A search was undertaken among 13 crystals of three elements for a Young's modulus of 480 GPa, within 10 GPa. Candidates are treated individually, with PET-OMAD-S in UPET 0.3.1. The mean nearest-neighbour distance of each candidate is known from earlier calculations and is listed below.

| candidate | structure | mean nearest-neighbour distance (Å) |
|---|---|---|
| In3As2P | Imm2 | 2.5777 |
| PdPtSi | P-62m | 2.4362 |
| Al5InP6 | Cm | 2.3764 |
| TiNb2B6 | R-3m | 1.9715 |
| In6BiSb5 | P-4m2 | 2.8293 |
| HfNb7N8 | Pmmm | 2.1773 |
| K3LiI4 | Pm-3m | 3.4075 |
| Nb6AuPt | Pm-3 | 2.6342 |
| YGaSn | P-62m | 2.7910 |
| Ga3In2P5 | R3m | 2.4020 |
| Pb4Te3Se | Pm-3m | 3.1854 |
| Sr4TeS3 | Pm-3m | 3.0787 |
| LiSbS3 | R3c | 2.4885 |

The choice among the candidates draws on earlier results for crystals of three elements, in which those with a larger mean nearest-neighbour distance mostly have a lower Young's modulus.

The search started from In3As2P, for which the calculated Young's modulus is 70 GPa.

The result lies below the target. Accordingly, TiNb2B6 was selected, whose mean nearest-neighbour distance of 1.9715 Å is smaller. Its calculation yielded 481 GPa.

The result matches the target of 480 GPa, so this is the crystal that was looked for.